## The effective hole mass of crystals that contain zinc: a search for a wanted value

Among 13 crystals that contain zinc, we look for one whose effective hole mass is 2.14 mₑ, to within 0.10 mₑ. Each candidate is calculated separately with LDA, using SIESTA.

From earlier calculations, the band gap of each candidate is already known. The values are listed below.

| candidate | band gap (eV) |
|---|---|
| Mg2ZnCdS4 (Pm) | 2.37 |
| Zn4TeSeS2 (Pm) | 0.69 |
| MnZnCdS3 (Imm2) | 0.34 |
| TiZnBr6 (R-3) | 0.93 |
| Zn6Te5S (P31m) | 1.16 |
| Mg3ZnO4 (Cm) | 2.26 |
| Zn5HgTe6 (Pm) | 0.78 |
| CaZn2As2 (P-3m1) | 0.55 |
| MgZr4ZnO10 (Amm2) | 4.18 |
| ZnIn2Te4 (I-4) | 0.83 |
| Mg2ZnCdO4 (Pm) | 1.48 |
| K2Zn3TeN2 (P6/mmm) | 0.84 |
| Zn4SiGeO8 (I-4) | 2.59 |

To choose among the candidates, we use a trend seen in earlier results for crystals that contain zinc: those with a larger band gap mostly show a larger effective hole mass.

We start the search with MgZr4ZnO10 and obtain 3.19 mₑ. We are above the target, and a crystal with a smaller band gap comes next: Zn4SiGeO8, at 2.59 eV. Its result is 3.59 mₑ. For Zn4SiGeO8, the value went the wrong way, contrary to the rule of thumb. The band gap evidently does not decide everything, and the search goes on. We are above the target, and a crystal with a smaller band gap comes next: Zn6Te5S, at 1.16 eV. Its result is 0.24 mₑ. From a linear estimate based on the last two runs, the target should lie at a band gap near 1.97 eV. The closest candidate left is Mg3ZnO4, with 2.26 eV. Its result is 2.07 mₑ. With this, the target of 2.14 mₑ is met, and the search among the crystals ends.